Let's find which biaxial strain in the (0001) plane brings the volume per atom of NaAsF6 (R-3) to 14.218 Å³, within 0.040 Å³. The calculations use PET-OMAD-S in UPET. We can only run the calculation at a fixed set of settings, namely -3.6, -2.4, -1.2 and 0 %.

Starting at 0 %, the result is 14.954 Å³. The value so far is too high. We know that stretching a crystal usually gives it more volume, so the next setting should lie on the side that corrects this. That points to -1.2 %, which gives 14.719 Å³. A straight line through the last two results hits the target at roughly -3.8 %. The nearest setting to that is -3.6 %, which gives 14.238 Å³. This is close enough to the target of 14.218 Å³, and we can stop.